At which pressure does the lattice parameter a of Li2SiPb (P6_3/mmc) come to 4.8009 Å, within 0.0030 Å? Calculations with CHGNet 0.3.0 in the chgnet package are used to answer this. No runs can be made at settings other than 0, 0.5, 1 and 2 GPa.

The initial run is at 0 GPa. It gives 4.8276 Å.

So far the result is too high. It is known that pressure usually shortens the lattice parameters. This points to 1 GPa as the next setting, and it gives 4.8006 Å. With this result the target of 4.8009 Å is met within the tolerance, after two runs in total.